# Adjusting pressure to reach a set volume per atom for ZnCdSn2O4 (Imm2)

For ZnCdSn2O4 (Imm2), the pressure giving a volume per atom of 15.60 Å³ within 0.10 Å³ is sought by calculation (MACE-MPA-0+D3(BJ), MACE 0.3.16). Only the following settings are open for runs: 0, 1.5, 3 and 6 GPa.

Starting at 1.5 GPa, the result is 15.96 Å³.

With the value too high, 6 GPa is taken next, since pressure lowers the volume per atom. Obtained: 14.60 Å³.

A linear estimate gives about 2.7 GPa. Run at 3 GPa, nearest possible: 15.34 Å³.

Search ended without a match. The results for 1.5 GPa and 3 GPa, which are neighbouring settings, lie on either side of 15.60 Å³, both outside tolerance. 3 GPa is closest at 15.34 Å³. Interpolated setting for the target: about 2.4 GPa.